Calculations with PBEsol in GPAW are used to find the pressure at which the lattice parameter a of InAgO2 (R-3m) is 3.2833 Å, within 0.0080 Å. The set of settings at which runs are possible is limited to 0, 4, 8 and 16 GPa.

The search begins at 16 GPa, where the value is 3.1246 Å. The current value is too low. It is known that pressure usually shortens the lattice parameters. The search therefore moves to 4 GPa, which yields 3.2339 Å. The straight line through the two most recent results meets the target at roughly -1.4 GPa. At 0 GPa, the nearest setting that can be used, the calculation gives 3.2790 Å. This value meets the target of 3.2833 Å within the tolerance, and no further run is needed.